The question was which of 10 crystals of space group P6_3/mmc had a density of 5.1 g/cm³, within 0.3 g/cm³. We calculated the density one candidate at a time, with LDA in VASP. For each candidate, the mean atomic mass was known in advance. The table gives it.

| candidate | mean atomic mass (u) |
|---|---|
| Be3N2 | 11.01 |
| Ti3C2 | 33.52 |
| Cd | 112.41 |
| NaF | 20.99 |
| PbO | 111.60 |
| GaO | 42.86 |
| Re | 186.21 |
| KF | 29.05 |
| LiF | 12.97 |
| MoS2 | 53.36 |

The choice followed earlier results for crystals of space group P6_3/mmc. In these, the density was mostly higher where the mean atomic mass was higher.

First came PbO. Its density was 9.4 g/cm³. That was too high. So a crystal with a lower mean atomic mass came next: MoS2, with 53.36 u. It gave 5.2 g/cm³. This was the crystal we were looking for. The search stopped.